**Selection of a crystal from crystals that contain tin for a set mean nearest-neighbour distance**

Among 10 crystals that contain tin, a crystal with a mean nearest-neighbour distance of 2.688 Å, to within 0.040 Å, was sought. Candidates were calculated one after another with PBEsol, using VASP.

The mean atomic mass of each candidate was already known and is listed in the following table.

```
candidate           mean atomic mass (u)
Mg2SiSnSb4 (I-4)                   85.31
HfSn3Se4S4 (R-3m)                  81.56
Ca3HfSnO7 (I4mm)                   44.12
NaLaTiSnO6 (P4mm)                  42.45
Ge4SnPb (P2_1)                    102.74
SnO2 (Pccn)                        50.24
SnPb3Te2Se2 (R3m)                 144.18
La2Zn6Ge2Sn (Amm2)                 84.92
Sc2CuSn (F-43m)                    68.04
Sr4AlIn3Sn4 (P3m1)                 99.73
```

Among crystals that contain tin, a higher mean atomic mass had been found mostly to go with a larger mean nearest-neighbour distance in earlier results. The search made use of this trend.

1. The first calculation, for NaLaTiSnO6, yielded 2.098 Å.
2. As the value fell short of the target, the next candidate was Mg2SiSnSb4, whose mean atomic mass was higher at 85.31 u. The result was 2.672 Å.

This crystal satisfied the requirement of 2.688 Å, and the search closed after two runs.